The aim was to find, among 8 crystals that contain sulfur, a crystal with a degree of spin polarisation near the Fermi level of 33.86 % within 1.00 %. Calculations used PBE in VASP, one candidate after another. The structures used here had been relaxed with PBE+D3(BJ). The known mean atomic mass of every candidate is listed below.

| candidate | structure | mean atomic mass (u) |
|---|---|---|
| VSn2S6 | P-3m1 | 53 |
| VMoSeS3 | P3m1 | 54 |
| ZrVS4 | P-6m2 | 45 |
| VBiS4 | P-6m2 | 65 |
| TaReSe2S2 | P3m1 | 98 |
| VSnSeS3 | P3m1 | 57 |
| VWSeS3 | P3m1 | 68 |
| TaReSe2S2 | P-6m2 | 98 |

Earlier results for crystals that contain sulfur show that those with a higher mean atomic mass mostly have a lower degree of spin polarisation near the Fermi level. We used this to guide the choice.

For VBiS4, the first candidate, the degree of spin polarisation near the Fermi level is 19.04 %. The result falls short of the target. VSn2S6, with its lower mean atomic mass of 53 u, gives 85.64 %. The linear estimate for the mean atomic mass is 62 u. Among those left, VSnSeS3 is closest, at 57 u. Its value is 33.68 %. It is therefore the crystal we were looking for. The search took three runs.